Finding a crystal among crystals that contain yttrium that has the wanted density

This entry follows a search through 14 crystals that contain yttrium for a density of 5.68 g/cm³, within 0.09 g/cm³. Each candidate is calculated in turn with SevenNet-0, using SevenNet 0.13.0. Here is the mean atomic mass of every candidate, known beforehand:

| candidate | structure | mean atomic mass (u) |
|---|---|---|
| YZn | CsCl type | 77.1 |
| LiY2Pt | Heusler | 95.0 |
| Y2PS | P4/mmm | 60.2 |
| LaYAl2O6 | Imm2 | 37.8 |
| YSc2InN4 | I4/mmm | 43.7 |
| Y2Si2O7 | P2_1/c | 31.5 |
| Y2SiGe | Amm2 | 69.6 |
| Y4NbBi2SbO14 | C2/m | 55.1 |
| Y2O3 | P2_1/m | 45.2 |
| YAl4Ga2InO12 | R3 | 32.2 |
| Y2AgAuO4 | P-6m2 | 68.3 |
| LaYO3 | P3m1 | 55.2 |
| Y2SiGeO7 | Pm | 35.5 |
| YAlIn2N4 | Pmm2 | 50.2 |

In earlier results for crystals that contain yttrium, the ones with a higher mean atomic mass have mostly had a higher density too. We use this to pick the next candidate.

Starting with LaYO3, we get 5.99 g/cm³. Too high. We move to a lower mean atomic mass and try YAlIn2N4 (50.2 u), which gives 6.63 g/cm³. With YAlIn2N4, the result moved away from the target instead of toward it. The mean atomic mass isn't all that counts, so we go on with the search. Since that is too high, we pick Y2Si2O7, whose mean atomic mass is lower at 31.5 u. Its result is 3.93 g/cm³. The last two results, joined by a straight line, point to a mean atomic mass near 43.6 u. Of the remaining crystals, YSc2InN4 fits best (43.7 u). Its result is 5.66 g/cm³. This is the crystal the search was after, found after four runs.